**A numerical search through crystals of two elements for a wanted density**

Which of 12 crystals of two elements has a density of 7.6 g/cm³, within 0.2 g/cm³? I calculate the density candidate by candidate with r2SCAN+D3(BJ) in the unnamed plane-wave code.

For every candidate I already have the mean atomic mass:

| candidate | mean atomic mass (u) |
|---|---|
| ZnS (P6_3mc) | 49 |
| SiO2 (C222_1) | 20 |
| InAs (zinc blende) | 95 |
| Mg3N2 (R-3c) | 20 |
| GaSe (C2/m) | 74 |
| Te2C (rutile) | 89 |
| AlP (wurtzite) | 29 |
| CuIr (C2/m) | 128 |
| In2O3 (Cmc2_1) | 56 |
| MoSi2 (P6_222) | 51 |
| Te2S (Fmmm) | 96 |
| TeSe (P2) | 103 |

In earlier results for crystals of two elements, the ones with a higher mean atomic mass have mostly shown a higher density. This guides which candidate I try next.

My first calculation is for MoSi2. It gives 6.4 g/cm³. Too low. The next candidate has a higher mean atomic mass: In2O3 (56 u). The result is 7.5 g/cm³. That matches the target of 7.6 g/cm³ within the tolerance, and I stop after two runs.